Which biaxial strain in the (0001) plane gives Zn3Cd2SeS4 (R3m) a density of 4.83 g/cm³, within 0.01 g/cm³? Runs with PBEsol in VASP settle the question. Calculations are available only at the following settings: -3.6, -2.4, -1.2 and 0 %.

The search begins at 0 %, with a result of 4.75 g/cm³. The result is too low, and because stretching a crystal usually lowers its density, the next setting is -1.2 %. It yields 4.83 g/cm³. The value falls inside the tolerance around the target, 4.83 g/cm³, and the search ends.